**Screening crystals that contain magnesium by formation energy**

Which of 16 crystals that contain magnesium has a formation energy of -2.2418 eV/atom, within 0.0800 eV/atom? We calculated the formation energy for one candidate at a time with r2SCAN in VASP.

Known values of the mean atomic mass for the candidates are as follows.

| candidate | structure | mean atomic mass (u) |
|---|---|---|
| MgAg | CsCl type | 66.1 |
| Mg4TeSe3 | P-43m | 57.7 |
| MgZn2TeSe2 | P3m1 | 73.4 |
| Li3MgGa4 | P-4m2 | 40.5 |
| MgZnCd2Te4 | P3m1 | 103.1 |
| MgZn2CdO4 | P1 | 41.4 |
| Mg2SiGeAs4 | I-4 | 56.1 |
| Mg2PbTe2Se | Imm2 | 98.3 |
| MgHg3Te4 | Pm | 142.1 |
| Mg4PbBi2P2 | P4/mmm | 87.1 |
| CaMgPb2P4 | P222_1 | 75.3 |
| MgZnO2 | I-42d | 30.4 |
| MgZnO2 | Pm | 30.4 |
| Mg2TeSe | R-3m | 63.8 |
| Mg5Hg3SeS7 | P3m1 | 64.2 |
| MgHgS2 | I-42d | 72.3 |

Going by earlier results for crystals that contain magnesium, candidates with a higher mean atomic mass should mostly have a higher formation energy, so the choice is made on that basis. First up is Mg5Hg3SeS7: its formation energy comes out at -1.0814 eV/atom. The value is too high, so the next candidate, MgZnO2 (I-42d), has a lower mean atomic mass (30.4 u). It yields -2.2816 eV/atom. This is the crystal sought, so the search ends here.